Tuning the density of ZnAl6Hg (P4/mmm) by biaxial strain in the (110) plane

Task: find the biaxial strain in the (110) plane at which the density of ZnAl6Hg (P4/mmm) reaches 5.102 g/cm³, within 0.006 g/cm³. Calculations with PET-OMat-S in UPET answer this. Runs are possible only at -2.4, -1.2, 0, +1.2 and +2.4 %.

At 0 %, the first result is 5.077 g/cm³. So far the result is too low, and stretching a crystal usually lowers its density. That points to -1.2 %, which gives 5.104 g/cm³. This lies within the tolerance. Done in two runs.